Among 14 crystals of three elements, which has a longitudinal speed of sound of 5.33 km/s, within 0.10 km/s? We calculate the longitudinal speed of sound for one candidate after another with PET-OMAD-S in UPET.

From earlier calculations, the candidates have the following volume per atom:

| candidate | volume per atom (Å³) |
|---|---|
| Hf4C3N (Pm-3m) | 12.013 |
| CdPb3Te4 (R-3m) | 31.700 |
| ZrWN (P4/nmm) | 13.961 |
| Rb3TaO8 (I-42m) | 16.517 |
| Rb4IBr3 (Pm-3m) | 42.421 |
| PdSeS (P2_1/c) | 20.177 |
| BaAlGa (P-6m2) | 28.865 |
| Y3InAg2 (P-3m1) | 23.864 |
| TiIrSb (half-Heusler) | 19.091 |
| Al2InAs3 (Imm2) | 24.506 |
| Ta6CN2 (P312) | 13.246 |
| Sc3PbS4 (Pm-3m) | 19.367 |
| AlGaRu2 (Heusler) | 13.243 |
| TiPdSi2 (Pmc2_1) | 14.465 |

Earlier results for crystals of three elements show that those with a larger volume per atom mostly have a lower longitudinal speed of sound. This guides the choice of the next candidate.

1. We begin with CdPb3Te4 and obtain 2.81 km/s.
2. The result is below target, so a smaller volume per atom is called for. Ta6CN2 has 13.246 Å³ and comes out at 5.31 km/s.

The result meets the target of 5.33 km/s, so this is the crystal that was looked for.